Matching a target mean nearest-neighbour distance among crystals with the cubic perovskite structure

The question is which of 11 crystals with the cubic perovskite structure has a mean nearest-neighbour distance of 2.979 Å, within 0.030 Å. To answer it, the mean nearest-neighbour distance is calculated with r2SCAN in VASP 6.6.1, one candidate after the other. The candidates and their known values of the mean atomic mass are given below.

```
candidate	mean atomic mass (u)
LaYO3	55
TaClF3	55
BaTaO3	73
PbZrO3	69
RbCdBr3	88
SrPbO3	69
GdGaO3	55
RbHgF3	69
CsNbO3	55
MgVO3	25
KHgCl3	69
```

The choice here is guided by earlier results for crystals with the cubic perovskite structure: a higher mean atomic mass mostly comes with a larger mean nearest-neighbour distance.

The search begins with GdGaO3. Its mean nearest-neighbour distance is 2.067 Å.

The value falls short of the target, so the next choice is BaTaO3, whose mean atomic mass is higher at 73 u. Its result is 2.218 Å.

This is too low, so a crystal with a higher mean atomic mass is tried next: RbCdBr3, whose mean atomic mass is 88 u. It gives 2.983 Å.

With this result, the search has found its crystal after three runs.